Which of 12 crystals that contain lithium has a minimum direct gap of 8.3 eV, within 0.2 eV? We calculated the minimum direct gap one candidate at a time with PBEsol in VASP 6.6.1.

The volume per atom of every candidate is available from earlier calculations and is collected here.

| candidate | volume per atom (Å³) |
|---|---|
| CaLiAgS2 (I-4m2) | 21.429 |
| LiHF2 (R-3m) | 8.405 |
| NaLiSb2Se4 (Pmm2) | 24.018 |
| Li8SnPbO8 (Amm2) | 10.704 |
| Li2ScInO4 (P-3m1) | 12.936 |
| LiBiS2 (R-3m) | 20.769 |
| NaLiTa2O6 (Amm2) | 12.296 |
| Li2GeSe3 (Imm2) | 23.173 |
| RbLiS2 (P3m1) | 26.054 |
| Li3NbO4 (I-42m) | 11.311 |
| Li8PtO6 (R-3) | 8.396 |
| LiMgAs (Pnma) | 19.558 |

Since crystals that contain lithium with a larger volume per atom have mostly shown a smaller minimum direct gap in earlier results, the candidates are chosen with this in mind. Starting with Li2ScInO4, we obtain 2.4 eV. This is too low, so we turned to a crystal with a smaller volume per atom: LiHF2, whose volume per atom is 8.405 Å³, gives 8.3 eV. That is close enough to the target, 8.3 eV, and the search ends with this crystal after two runs.